The task is to find the strain along [100] under uniaxial stress that brings the transverse strain of CsLaNb2O7 (P4/mmm) to -0.479 %, within 0.050 %. Calculations with PBE in VASP answer it. We restrict the search to -2, -1, +1 and +2 %, since the setup allows runs at these settings only.

Our first run uses +1 % and returns -0.231 %.

The last run leaves the value too high. It is known that a crystal that is stretched in one direction usually shrinks across it. Accordingly, the next run takes +2 %, giving -0.449 %. The result matches -0.479 % within the tolerance, and the search stops after two runs.